## Share of O replaced by S as a means of setting the volume per atom of Li2O (antifluorite)

Calculations with PET-MAD-S 1.6, run in UPET, are used to locate the share of O replaced by S at which the volume per atom of Li2O (antifluorite) comes to 9.741 Å³, with a tolerance of 0.400 Å³. Calculations are available at 0, 25, 50, 75 and 100 % and at no other settings.

A first calculation is made at 0 % and returns 7.967 Å³. Since the first run sat at a limit of the range and undershot, the remaining candidates all lie on one side. Of these, 50 % comes next, with a result of 11.441 Å³. According to a straight line through the two most recent results, the target lies at about 26 %. Since the nearest setting available is 25 %, the next run is made there and gives 9.697 Å³. This lies within the tolerance of the target, and the search ends after three runs.

All runs described above are collected in the following table, in the order in which they were carried out.

| share replaced (%) | volume per atom (Å³) |
|---|---|
| 0 | 7.967 |
| 50 | 11.441 |
| 25 | 9.697 |